# Search over biaxial strain in the (10-10) plane for a wanted mean nearest-neighbour distance of LaGa3Pd2 (P6/mmm)

The biaxial strain in the (10-10) plane at which the mean nearest-neighbour distance of LaGa3Pd2 (P6/mmm) reaches 2.727 Å, within 0.005 Å, was determined by calculations with r2SCAN in VASP. Runs can only be carried out at the following settings: -1.2, 0, +1.2 and +2.4 %.

At 0 %, the first run gave 2.742 Å. Because the result so far was too high and stretching a crystal usually moves its atoms apart, -1.2 % was chosen next. It gave 2.719 Å. Neither -1.2 % nor 0 % gives a result within the tolerance, although the target of 2.727 Å lies between their results and no available setting lies between them. The closest value, 2.719 Å, was obtained with -1.2 %. The target would be reached at about -0.8 % on a straight line between the two.